# How the biaxial strain in the (0001) plane changes the volume per atom of CaSnPbCl6 (P312)

Here is our question. At which biaxial strain in the (0001) plane does the volume per atom of CaSnPbCl6 (P312) reach 29.327 Å³, within 0.020 Å³? We answer it with PBEsol calculations in GPAW 26.7.0. Only the following settings can be chosen for a run: -2.4, -1.2, 0, +1.2 and +2.4 %.

Let us start with 0 %. The result is 29.114 Å³. The current value is too low. Here the physics helps, since stretching a crystal usually gives it more volume. The next setting is therefore +2.4 %. It gives 29.317 Å³. We have hit the target within the tolerance. The search is over.